Which biaxial strain in the (0001) plane gives MgZn3O4 (P3m1) a density of 5.10 g/cm³ within 0.01 g/cm³? Calculations with PBEsol in VASP answer this. Only -2.4, -1.2, 0, +1.2 and +2.4 % can be used as settings for the runs.

A first calculation at 0 % returns 4.98 g/cm³. The value so far is too low. Since stretching a crystal usually lowers its density, the next run uses -2.4 %, which gives 5.10 g/cm³. This meets the target within the tolerance, which ends the search.